### A target estimated Vickers hardness among crystals of space group Cm

Using PET-OMat-S in UPET 0.3.1, candidates from 13 crystals of space group Cm are calculated one after the other until one has an estimated Vickers hardness within 0.10 GPa of 4.31 GPa. Previous calculations give these bulk moduli for the candidates.

\begin{tabular}{lr}
\hline
candidate & bulk modulus (GPa) \\
\hline
Al2Ga3Sb2As2P & 57 \\
In4SbP3 & 50 \\
Al3Ga2Sb2As3 & 56 \\
Al5InSb4As2 & 51 \\
Ga4SbAsP2 & 60 \\
In4SbAsP2 & 47 \\
Al3Ga2InP6 & 75 \\
Si3GeSn4 & 50 \\
Al4SbAsP2 & 68 \\
AlIn2SbAs2 & 49 \\
Al2AsP & 74 \\
AlIn6Sb2As5 & 46 \\
Ga4In2As3P3 & 61 \\
\hline
\end{tabular}

Earlier results for crystals of space group Cm show that those with a higher bulk modulus mostly have a higher estimated Vickers hardness. This guides the choice among the candidates.

For Al2Ga3Sb2As2P, the first candidate, the calculated estimated Vickers hardness is 5.32 GPa. With the value too high, In4SbAsP2 comes next for its lower bulk modulus of 47 GPa, and it gives 3.78 GPa. Too low. Next is Al5InSb4As2, which has a higher bulk modulus (51 GPa), giving 4.37 GPa. This is the crystal we were looking for, so the search stops here.